At what strain along [001] under uniaxial stress does the density of Si8GeC7 (Pm) come to 3.372 g/cm³, within a tolerance of 0.005 g/cm³? Calculations with PBE in GPAW 26.7.0 are used to find out. Calculations for this entry are available only at -2.4, -1.2, 0, +1.2 and +2.4 %.

Starting at 0 %, the calculation gives 3.409 g/cm³. Given that stretching a crystal usually lowers its density, a result that is too high calls for a move toward +2.4 %. The run there gives 3.356 g/cm³. By a linear estimate from the last two runs, the target should lie near +1.7 %. Using the closest available setting, +1.2 %, gives 3.382 g/cm³. The search ends without a setting inside the tolerance. The target of 3.372 g/cm³ lies between the results for +1.2 % and +2.4 %, which are neighbours among the available settings, but both miss it. The closest is +1.2 %, with 3.382 g/cm³. Interpolating linearly between them places the target at roughly +1.7 %.